At which share of Si replaced by In does the lattice parameter b of CoPtSi2 (Pmc2_1) reach 5.91 Å, within 0.01 Å? Calculations with r2SCAN in the unnamed plane-wave code answer this. Calculations are available only at the following settings: 0, 6.25, 12.5 and 25 %.

We start at 25 % and obtain 6.11 Å. Starting at an extreme setting gave a value above the target. The remaining candidates therefore all lie on one side, and 6.25 % is tried next. The result is 5.99 Å. The last step did not go far enough. At 0 % the result is 5.91 Å. With this value inside the tolerance, no further runs are needed.